Screening crystals that contain aluminium for a required density

We look among 14 crystals that contain aluminium for one with a density of 4.675 g/cm³, to within 0.100 g/cm³. Each candidate is calculated separately with PBE+D3(BJ) in VASP 6.6.1. For each candidate the mean atomic mass is known in advance. The values are as follows.

```
candidate           mean atomic mass (u)
AlGa3Te2SeS (P3m1)                    75
Al2B2AsPN2 (P-6m2)                    26
AlGaB2As2N2 (Pmm2)                    37
AlAgBr2Cl2 (Cm)                       61
Al2SbAs (P3m1)                        63
AlGa2B3As6 (Amm2)                     54
AlPSe2S2 (P-4)                        47
AlAuBr4 (R-3m)                        91
BaAlGeH (P3m1)                        59
AlB5Sb6 (Amm2)                        68
Al2SiPbO6 (P-3m1)                     39
AlPSe4 (I222)                         62
Al4TeSe2S (P3m1)                      53
Al2In2Sb3As (Cmm2)                    90
```

In earlier results for crystals that contain aluminium, candidates with a higher mean atomic mass mostly showed a higher density. That trend guides the selection here.

1. Starting with Al4TeSe2S, we obtain 3.517 g/cm³.
2. That is below the target, so the next candidate should have a higher mean atomic mass: AlGa3Te2SeS, whose mean atomic mass is 75 u. It gives 4.715 g/cm³.

That result is within the tolerance, so this crystal is the one sought.